## Finding the biaxial strain in the (100) plane that gives Ti3NbO8 (Pmm2) a chosen volume per atom

At which biaxial strain in the (100) plane does the volume per atom of Ti3NbO8 (Pmm2) reach 18.03 Å³, within 0.05 Å³? Calculations with PBEsol in SIESTA 5.4.2 answer this. The available settings are 0, +1.5, +3 and +4.5 %, and no others can be run.

A first run at 0 % gives 17.37 Å³. So far the result is too low. It is known that stretching a crystal usually gives it more volume. This points to +3 % as the next setting, which gives 18.01 Å³. That meets the target within the tolerance, so the search finishes with two runs.